A search among crystals of space group P-3m1 that contain bismuth for a prescribed elastic constant C11

Which of 9 crystals of space group P-3m1 that contain bismuth has an elastic constant C11 of 45.77 GPa, within 4.00 GPa? The candidates are calculated one by one with PET-OMAD-S in UPET 0.3.1. The mean nearest-neighbour distance of each candidate is known from earlier calculations and is listed below.

\begin{tabular}{lr}
\hline
candidate & mean nearest-neighbour distance (Å) \\
\hline
Mg3Bi2 & 2.9578 \\
Ca3Bi2 & 3.1965 \\
NbBiTe2 & 2.9653 \\
Nb2BiPS4 & 2.4743 \\
CaPb2Bi2 & 3.2347 \\
Nb2BiSbS4 & 2.5450 \\
CaHg2Bi2 & 3.0029 \\
AlGa2Bi3 & 2.9735 \\
Bi2SO2 & 2.4471 \\
\hline
\end{tabular}

Within crystals of space group P-3m1 that contain bismuth, earlier results show a lower elastic constant C11 mostly accompanying a larger mean nearest-neighbour distance, which guides the selection. The search begins with Nb2BiPS4, which gives 141.30 GPa. As the value exceeds the target, the next candidate is chosen with a larger mean nearest-neighbour distance. This is Ca3Bi2 (3.1965 Å), which yields 54.68 GPa. Since the value is too high, a candidate with a larger mean nearest-neighbour distance follows, namely CaPb2Bi2 with 3.2347 Å. The calculation gives 43.30 GPa. This crystal is the one looked for, and no further candidates need to be examined.